We search for the biaxial strain in the (0001) plane that brings the band gap of W3MoTe4Se4 (P3m1) to 0.360 eV within 0.020 eV, using SCAN in VASP. Before these runs, rev-vdW-DF2 relaxes each crystal structure. The setup permits calculations at -3, -2, -1 and 0 % and at no other settings.

The search begins at -3 %, which gives 0.597 eV. The search opens at the extreme end of the range, and the result there is too high. That leaves settings on one side only. We run -1 % next and obtain 0.365 eV. That result meets the tolerance, and the search ends after two runs.